## Crystals of space group Immm: search for a prescribed maximum zone-centre phonon frequency without LO shift

The aim is to identify which of 12 crystals of space group Immm has a maximum zone-centre phonon frequency without LO shift of 231.9 cm⁻¹, within 20.0 cm⁻¹. The maximum zone-centre phonon frequency without LO shift is calculated for one candidate at a time, using PBEsol in VASP 6.6.1. The following table lists the candidates and their known mean atomic mass.

\begin{tabular}{lr}
\hline
candidate & mean atomic mass (u) \\
\hline
Y2InN3 & 56 \\
Ag2PdO2 & 71 \\
Rb2PtSe2 & 105 \\
Cs3HF2 & 73 \\
Rb2PtS2 & 86 \\
Rb2PtTe2 & 124 \\
YAl2N3 & 31 \\
Ge2SnS3 & 60 \\
SnPb2S3 & 105 \\
Ti3SnO8 & 33 \\
K2ZnO2 & 35 \\
TaPd2 & 131 \\
\hline
\end{tabular}

The selection of candidates is guided by earlier results for crystals of space group Immm, in which a higher mean atomic mass mostly goes with a lower maximum zone-centre phonon frequency without LO shift.

Starting with Rb2PtS2, the result obtained is 348.7 cm⁻¹.

The target has been exceeded, which calls for a higher mean atomic mass. The next candidate is Rb2PtSe2, with 105 u, and the result is 219.3 cm⁻¹.

This crystal is therefore the one sought, and the search ends after two runs.